Looking among crystals that contain caesium for a given volume per atom

The target is a volume per atom of 49.014 Å³, within 1.000 Å³, and the candidates are 12 crystals that contain caesium. Calculations with PBE in VASP are run for one of them at a time. Each candidate's mean atomic mass is known in advance. Here they are.

| candidate | mean atomic mass (u) |
|---|---|
| Cs2IrI3Cl3 (R3m) | 105.01 |
| Cs3Sb2Br9 (P-3m1) | 97.24 |
| CsRbCa2Y2Te6 (C2/m) | 103.50 |
| CsSnF3 (cubic perovskite) | 61.72 |
| CsZr2InO6 (P4/mmm) | 52.62 |
| Cs2NiF6 (Fm-3m) | 48.72 |
| CsCaBr3 (cubic perovskite) | 82.54 |
| Cs2SnI5Cl (I4mm) | 117.16 |
| CsPbI3 (Pnma) | 144.16 |
| CsLiSO (P3m1) | 46.98 |
| Cs2CdFeGe6N6 (Fm-3m) | 59.62 |
| CsRbSnI4Br2 (Cm) | 111.61 |

We are guided by earlier results for crystals that contain caesium, in which those with a higher mean atomic mass mostly show a larger volume per atom.

For CsRbSnI4Br2, the first candidate, the volume per atom is 45.296 Å³. The value falls short, so we go to Cs2SnI5Cl, whose mean atomic mass of 117.16 u is higher. We obtain 46.916 Å³. Too low. The next candidate, CsPbI3, has a higher mean atomic mass of 144.16 u and gives 48.566 Å³. That matches the target of 49.014 Å³, so this crystal is the one sought.